The aim of this search is to find the pressure at which the density of GaCo (CsCl type) reaches 9.377 g/cm³, within 0.040 g/cm³. Each run is a WC calculation in GPAW. No run can be made at settings other than 0, 5, 10, 15 and 20 GPa.

The starting point is 0 GPa, and the result there is 9.150 g/cm³. Because pressure raises the density, and the value so far is too low, the workflow moves to 5 GPa. This run gives 9.366 g/cm³. With this result inside the tolerance, the workflow stops, having used two runs in total.